For Cu3Rh (Cmmm), the biaxial strain in the (001) plane is sought that gives an in-plane stress of -3.960 GPa to within 0.400 GPa. Each setting is evaluated with PET-OMAD-S in UPET. Because the runs were restricted to -1.5, -0.75, +0.75 and +1.5 %, intermediate settings are not considered here.

The first run, at +1.5 %, gives 3.932 GPa. It is known that more stretching needs more tensile stress. With the current value too high, the search therefore continues at +0.75 %, where the result is 2.004 GPa. From a straight line through the latest two points, the target is expected at about -1.57 %. The next run therefore uses -1.5 %, the closest available setting, and yields -4.194 GPa. This lies within the tolerance, and the search ends.